We want a lattice parameter c of 12.45 Å for Bi (R-3m), within 0.01 Å. The setting to change is the share of Bi replaced by Sn. All runs are MACE-MPA-0 calculations in MACE. We can only run the calculation at 0, 3.12, 6.25 and 12.5 %. No other settings are available.

Our first calculation is at 0 %. It yields 12.50 Å. The first setting lies at the end of the range. Its value is too high. So the search continues on the one side that is left, with 6.25 %. This gives 12.42 Å.

Fit a straight line to the last two points. It predicts the target at about 3.9 %. So we try 3.12 %, which gives 12.46 Å. The result lies within the tolerance of the target value. We stop.